### Crystals of space group P-6m2: identification of a crystal with a specified density

Among 8 crystals of space group P-6m2, a crystal with a density of 6.07 g/cm³, within 0.10 g/cm³, was sought. The density was calculated for one candidate at a time with r2SCAN+D3(BJ) in the unnamed plane-wave code.

Known values of the mean atomic mass for the candidates are as follows.

```
candidate	mean atomic mass (u)
K3Na3Bi2	75.53
InBPN	42.65
NbReS4	67.89
SiGeO4	27.45
GaTlTeSe	120.17
ZnGeN2	41.51
Ga2SeS	62.62
InCuAg2	98.53
```

Earlier results for crystals of space group P-6m2 show that those with a higher mean atomic mass mostly have a higher density. This trend guided the choice of candidates.

Starting with ZnGeN2, the density comes out as 5.48 g/cm³.

The result is too low. The next candidate, InBPN, has a higher mean atomic mass (42.65 u) and gives 4.08 g/cm³.

Against the rule of thumb, InBPN lies further from the target. Other factors than the mean atomic mass evidently matter. The search continues. Since the value falls short of the target, NbReS4 was taken next because of its higher mean atomic mass of 67.89 u. The result is 6.10 g/cm³.

With this result within the tolerance, the search is complete. It required three runs.